### Among crystals of space group Cmme, a crystal with the wanted Debye temperature

Out of 11 crystals of space group Cmme, we want the one with a Debye temperature of 413.44 K within 10.00 K. The Debye temperature comes from PET-OMat-S calculations in UPET, done candidate by candidate.

The following table collects the mean nearest-neighbour distance of the candidates from earlier calculations.

```
candidate,mean nearest-neighbour distance (Å)
ScGeBiTe4,2.963
LiSbSe2,2.818
HfCoIrSi2,2.406
VMoSi4,2.572
Al2CuRu,2.560
WMoSi4,2.606
HfCoPdSi2,2.410
Mg3SbAs,2.723
HfCoRuSi2,2.402
MnFeCo,2.431
ScGeSbS4,2.646
```

To pick candidates we lean on earlier results for crystals of space group Cmme: those with a larger mean nearest-neighbour distance mostly have a lower Debye temperature.

For ScGeBiTe4, the first candidate, the Debye temperature is 199.83 K. Below target, so we go to Mg3SbAs, whose mean nearest-neighbour distance is smaller at 2.723 Å. Result: 290.13 K. The result is below the target. We move to a smaller mean nearest-neighbour distance and pick Al2CuRu (2.560 Å), which gives 408.94 K. This is within the tolerance, so the search ends with this crystal after three runs.